Target: a work function of 4.668 eV for NbAsP (C2/m), within 0.010 eV. Setting: thickness of a film with (100) faces. Method: PBE in Quantum ESPRESSO 7.5. Calculations are available only at 4, 8, 12.1 and 16.1 Å.

At 12.1 Å, the result is 4.584 eV.

Too low so far. With one run, the way is unclear. We test 4 Å, which gives 4.370 eV.

Wrong direction. The next setting, 16.1 Å, lies on the other side and gives 4.663 eV.

It matches the target of 4.668 eV within the tolerance. No further runs are needed.